### Search over pressure for a target mean nearest-neighbour distance in MgTiO3 (R-3)

At what pressure does the mean nearest-neighbour distance of MgTiO3 (R-3) come to 1.895 Å, within 0.001 Å? To answer this, we ran calculations with PBEsol in VASP 6.6.1 at a sequence of settings. The set of settings we were able to run comprises 0, 2.5, 5 and 10 GPa and nothing else.

At 0 GPa, the first calculation returned 1.901 Å.
The value obtained so far was too high, and since pressure usually brings the atoms closer together, the search moved to 2.5 GPa, which gave 1.895 Å.
That is close enough to the target of 1.895 Å, and no further runs were needed.